We search 12 crystals of space group P4mm for a bulk modulus of 160.94 GPa within 10.00 GPa, running PBEsol in VASP 6.6.1 on one candidate after another. The following table gives the volume per atom of the candidates, taken from earlier calculations.

```
candidate	volume per atom (Å³)
Al3NiAgIr	13.7
Cs2LiAgCl4	28.9
CsRbICl	46.8
NbPtIrRu	14.9
GaInSbP	23.8
TiTaAlRu	15.6
Sr2TiPbO6	14.1
LiNbO3	12.4
CuPtIrRu	13.5
Al4CoRh2Ru	12.7
NbAlNiRu	13.7
Al3CoNiRu	12.1
```

Earlier results show a trend within crystals of space group P4mm. A larger volume per atom mostly comes with a lower bulk modulus, which points to the next candidate.

1. First, CsRbICl yields 10.17 GPa.
2. The result falls short of the target. We move to a smaller volume per atom and take Cs2LiAgCl4 (28.9 Å³), which yields 20.30 GPa.
3. To raise the value, we pick a crystal with a smaller volume per atom, CuPtIrRu at 13.5 Å³. It gives 280.35 GPa.
4. The linear estimate from the last two results points to a volume per atom near 20.6 Å³. We take GaInSbP (23.8 Å³), the nearest of those left, and get 49.75 GPa.
5. The straight line through the two latest results hits the target near a volume per atom of 18.8 Å³. TiTaAlRu, at 15.6 Å³, is the nearest remaining choice and returns 160.08 GPa.

That value meets the target, which identifies this crystal and ends the search.